For Sb2TeSe2 (R-3m), the biaxial strain in the (0001) plane is sought at which the mean nearest-neighbour distance equals 2.8642 Å to within 0.0010 Å. The calculations employ LDA and were run in GPAW 26.7.0. Runs are possible at 0, +1, +2 and +3 % and at no other settings.

The initial run was made at 0 % and produced 2.8554 Å. The value obtained so far is too low. Since stretching a crystal usually moves its atoms apart, the next run was made at +2 %, which gives 2.8737 Å. On a straight-line estimate through the last two results, the target lies at about +1.0 %. The next run was therefore made at +1 %, the nearest possible setting, and gave 2.8645 Å. The search is therefore complete, having required three runs in total.

For reference, all runs reported so far are summarised in the table below, in order of execution.

```
strain (%),mean nearest-neighbour distance (Å)
0,2.8554
2,2.8737
1,2.8645
```